# Locating a wanted elastic constant C44 among crystals with the Heusler structure that contain molybdenum

This entry identifies which of 11 crystals with the Heusler structure that contain molybdenum has an elastic constant C44 of 90.9 GPa, within 4.0 GPa. It calculates the elastic constant C44 for one candidate at a time with MACE-MPA-0 in MACE. The table below lists the formation energy for each candidate, taken from earlier calculations.

\begin{tabular}{lr}
\hline
candidate & formation energy (eV/atom) \\
\hline
AlFe2Mo & -0.1977 \\
NbWMo2 & -0.1034 \\
MnMo2Si & -0.1486 \\
Ta2CoMo & -0.1571 \\
AlRu2Mo & -0.2968 \\
NbNiMo2 & 0.2257 \\
TiNbMo2 & -0.1008 \\
ZrNbMo2 & -0.0085 \\
TaNbMo2 & -0.1535 \\
Ni2MoSn & 0.1179 \\
TiTaMo2 & -0.1237 \\
\hline
\end{tabular}

For crystals with the Heusler structure that contain molybdenum, earlier results link a higher formation energy to a lower elastic constant C44 in most cases. The choice of the next candidate follows this trend.

1. Starting with AlRu2Mo, the search obtains 123.2 GPa.
2. Too high. A candidate with a higher formation energy follows, namely AlFe2Mo at -0.1977 eV/atom, and yields 121.6 GPa.
3. The result exceeds the target. The search moves to a higher formation energy and takes TiNbMo2 (-0.1008 eV/atom), which gives 15.3 GPa.
4. A straight line through the last two results reaches the target at a formation energy near -0.1697 eV/atom. Nearest among those left is Ta2CoMo (-0.1571 eV/atom), with a result of 88.6 GPa.

With this match, the search concludes after four runs.